At what pressure does the lattice parameter b of Zn3GeO4 (Cm) come to 5.4581 Å, within 0.0040 Å? Calculations with PBE+D3 in CP2K 2026.2 will settle this. We should keep in mind that runs can only be made at the following settings: 0, 2, 4, 6 and 8 GPa.

A first run at 0 GPa yields 5.4855 Å.

The value so far is too high. Since pressure usually shortens the lattice parameters, the next setting should lie on the side this indicates, and so we take 2 GPa, which gives 5.4589 Å.

This result is within the tolerance, so the search is finished.